At which pressure does the lattice parameter c of ZnCdAsCl (R3m) reach 20.4555 Å, to within 0.0300 Å? Calculations with PBEsol in VASP can answer that. Here the choice is restricted: a run can be set up at 0, 0.5, 1, 1.5 and 2 GPa, but nowhere else.

A first calculation is made at 0 GPa. It returns 20.6791 Å. The result so far is too high, and physics points the way: pressure usually shortens the lattice parameters. Moving accordingly to 1 GPa gives 20.2766 Å. By a linear estimate from the last two runs, the target lies near 0.56 GPa. The run at 0.5 GPa, the nearest setting available, gives 20.4506 Å. This lands close enough to the target of 20.4555 Å, and the search stops there.